**Selecting a crystal by work function from a set of films with (110) faces**

Consider 10 films with (110) faces. Using PBE in GPAW, we calculate the work function candidate by candidate until one reaches 2.82 eV within 0.02 eV. Earlier calculations give the mean nearest-neighbour distance of each candidate, as listed in the table below.

| candidate | crystal structure | film | mean nearest-neighbour distance (Å) |
|---|---|---|---|
| FeNi(110) | P4/nmm | 5.3 Å | 2.47 |
| TiNiCu(110) | I4mm | 4.4 Å | 2.39 |
| Fe2CoCu(110) | Pmmm | 8.3 Å | 2.46 |
| TaMo(110) | – | 9 Å, Mo at the surface | 2.66 |
| MoSi2(110) | I4/mmm | 6.8 Å | 2.57 |
| WMoSi3Ge(110) | P4mm | 4.6 Å | 2.55 |
| Ca(110) | fcc | 9.8 Å | 3.86 |
| TiMoSi2Ge2(110) | F222 | 8.4 Å | 2.53 |
| HfTiSi2Ge2(110) | F222 | 6.6 Å | 2.51 |
| TiFe2Mo(110) | P4/mmm | 6.3 Å | 2.50 |

Earlier results for films with (110) faces show that mean nearest-neighbour distance and work function mostly move in opposite directions, so that a larger mean nearest-neighbour distance tends to go with a smaller value of work function. We use this to guide the choice among the candidates.

The first candidate is TiFe2Mo(110), and its work function comes out as 4.46 eV.

This is too high, so we turn to a crystal with a larger mean nearest-neighbour distance: Ca(110), whose mean nearest-neighbour distance is 3.86 Å. It gives 2.83 eV.

With this result the search ends, since the crystal matches the target of 2.82 eV.